What biaxial strain in the (0001) plane puts the density of MgTi4O8 (R-3m) at 3.858 g/cm³? Within 0.008 g/cm³ is good enough. We try settings one by one with r2SCAN in VASP 6.6.1. We can't pick any setting we like. We can run at -1.6, -0.8, 0, +0.8 and +1.6 %, and only there.

At 0 %, the result is 3.903 g/cm³. That's our starting point. The last value was too high. We know stretching a crystal usually lowers its density. That tells us the side to search. +1.6 % is next, and it gives 3.825 g/cm³. Draw a straight line through the last two runs. It hits the target at about +0.92 %. The nearest setting we can use is +0.8 %. There we get 3.863 g/cm³. That is close enough to 3.858 g/cm³. The search is done after three runs.